The maximum zone-centre phonon frequency without LO shift across crystals that contain niobium and the crystal closest to a target

We search 12 crystals that contain niobium for a maximum zone-centre phonon frequency without LO shift of 376 cm⁻¹, within 10 cm⁻¹, calculating one candidate after another with PET-MAD-S 1.6 in UPET. For each candidate, the volume per atom is already known from earlier calculations, as listed here.

```
candidate          structure  volume per atom (Å³)
ZrNbC                    R3m                 15.68
Ta2Nb2AsP3                C2                 16.25
Nb4AsP3                   Cm                 16.37
Ta3Nb2C5                C2/m                 11.18
HfNbCN                  P3m1                 11.44
NbAlC                 P4/nmm                 12.79
Hf7Nb2                 P-6m2                 21.11
Ta2Nb4AsP5                Cm                 16.15
TaNb3N4                 Cmmm                 10.77
Zr2TaNbSi4              Pmmm                 17.04
SrNbO3      cubic perovskite                 13.18
Nb4Si2CN               P-3m1                 13.78
```

Among crystals that contain niobium, a larger volume per atom has mostly gone with a lower maximum zone-centre phonon frequency without LO shift in earlier results. That guides which candidate we try.

1. For TaNb3N4, the first candidate, the maximum zone-centre phonon frequency without LO shift is 514 cm⁻¹.
2. Above the target, so a larger volume per atom is next: SrNbO3 with 13.18 Å³. Result: 639 cm⁻¹.
3. That run for SrNbO3 moved away from the target. Volume per atom does not settle it by itself, and we carry on. Since that is too high, we choose Zr2TaNbSi4, with a larger volume per atom of 17.04 Å³, and obtain 365 cm⁻¹.
4. From the last two results, a straight line gives a volume per atom of about 16.89 Å³. Closest among the rest is Nb4AsP3 at 16.37 Å³, which gives 376 cm⁻¹.

This is the crystal we were after, found after four runs.